### Finding the biaxial strain in the (001) plane at which SiO2 (rutile) reaches a target static permittivity

To find the biaxial strain in the (001) plane that gives SiO2 (rutile) a static permittivity of 13.14 (within 0.30), I ran a series of PBE calculations in VASP. The set of settings is fixed at -1.5, 0, +1.5 and +3 %, and runs outside that set are not possible.

The first run, at 0 %, gives 11.54. The value is below the target. With only one point the direction is unknown, so I tried -1.5 % next, which gives 10.60. From a straight line through the two most recent results, the target should be at about +2.6 %. The run at +3 %, as close as possible to that, gives 16.55. With the target between the values at 0 % and +3 %, the next setting is +1.5 %. The result is 13.23. That is within tolerance of the target, so the search stops here.

To keep track, this table collects each run mentioned above in chronological order.

<table>
<tr><th>strain (%)</th><th>static relative permittivity</th></tr>
<tr><td>0</td><td>11.54</td></tr>
<tr><td>-1.5</td><td>10.60</td></tr>
<tr><td>3</td><td>16.55</td></tr>
<tr><td>1.5</td><td>13.23</td></tr>
</table>